**The share of Pb replaced by Si at which PbO2 (rutile) reaches a given density**

At what share of Pb replaced by Si does the density of PbO2 (rutile) come to 4.12 g/cm³, within 0.30 g/cm³? This is answered by calculations with r2SCAN, carried out in VASP. The settings covered by the runs are 0, 25, 50, 75 and 100 %. No other settings can be checked with this data.

Starting at 50 %, the calculation gives 7.59 g/cm³. The result lies above the target. To learn which way to go, a second run is made at 25 %, giving 8.66 g/cm³. The last step went the wrong way, so the next run is at 100 %, on the other side. It gives 4.27 g/cm³. This meets the target of 4.12 g/cm³ within the tolerance. The search took three runs in total.

The table below lists all of the runs described above, in the order in which they were made.

| share replaced (%) | density (g/cm³) |
|---|---|
| 50 | 7.59 |
| 25 | 8.66 |
| 100 | 4.27 |